# Screening films with (10-10) faces for a target maximum atomic spin moment

Sequential PBE calculations in GPAW are used to identify, among 11 films with (10-10) faces, a crystal with a maximum atomic spin moment of 3.41 μB within 0.09 μB. From earlier calculations, the candidates have the following densities of states near the Fermi level:

```
candidate           crystal structure                     film  DOS within 0.2 eV of the Fermi level (states/eV per atom)
MnSb(10-10)                 NiAs type                    3.5 Å                                                      0.448
FeNi(10-10)                      R-3m                    5.8 Å                                                      1.150
Mn3Bi2As(10-10)                     –  11 Å, As at the surface                                                      0.471
FeSe(10-10)                 NiAs type                    9.9 Å                                                      1.088
MnBi(10-10)                 NiAs type                    7.5 Å                                                      0.498
MnCdTe2(10-10)                  P-3m1                   14.7 Å                                                      0.316
TiNb3C2(10-10)                      –  11 Å, Ti at the surface                                                      0.663
Ta4V2C3(10-10)                      –    8 Å, V at the surface                                                      0.688
Nb3Mn3As4P2(10-10)                  –    9 Å, P at the surface                                                      0.733
Fe2Ni(10-10)                    P-3m1                   14.0 Å                                                      1.093
CrSe(10-10)                 NiAs type                    6.5 Å                                                      0.378
```

Candidates are ordered using a trend found earlier for films with (10-10) faces, in which a higher density of states near the Fermi level mostly goes with a smaller maximum atomic spin moment. The first candidate, TiNb3C2(10-10), gives a maximum atomic spin moment of 0.39 μB. The last value lies below the target. Moving to a lower density of states near the Fermi level, MnCdTe2(10-10) (0.316 states/eV per atom) is calculated, and 4.11 μB is obtained. The last two points, taken as linear, give a density of states near the Fermi level of about 0.381 states/eV per atom for the target. The nearest remaining candidate, CrSe(10-10) with 0.378 states/eV per atom, gives 3.44 μB. This is the crystal that was sought, and the search ends.